Screening crystals of space group Immm by maximum zone-centre phonon frequency without LO shift

The task was to find, among 10 crystals of space group Immm, one whose maximum zone-centre phonon frequency without LO shift was 281.9 cm⁻¹ within 20.0 cm⁻¹. Candidates were calculated one at a time with r2SCAN in the unnamed plane-wave code. From earlier calculations, the candidates had the following values of volume per atom:

\begin{tabular}{lr}
\hline
candidate & volume per atom (Å³) \\
\hline
WB4 & 8.539 \\
VMo3 & 14.998 \\
ZrHf2TiO8 & 12.085 \\
Y3In2N5 & 13.918 \\
PdW2B2 & 11.309 \\
Si3GeO8 & 8.162 \\
Li2CuO2 & 9.687 \\
VCu2 & 11.961 \\
KNa2Cl3 & 25.223 \\
Ir3WO8 & 10.859 \\
\hline
\end{tabular}

For crystals of space group Immm, a larger volume per atom had mostly come with a lower maximum zone-centre phonon frequency without LO shift in earlier results, so the search followed that trend.

The first candidate was KNa2Cl3, with a maximum zone-centre phonon frequency without LO shift of 221.7 cm⁻¹. To bring the value up, we picked VMo3, with a smaller volume per atom of 14.998 Å³, and obtained 288.5 cm⁻¹. It met the target of 281.9 cm⁻¹, so no further crystals were examined.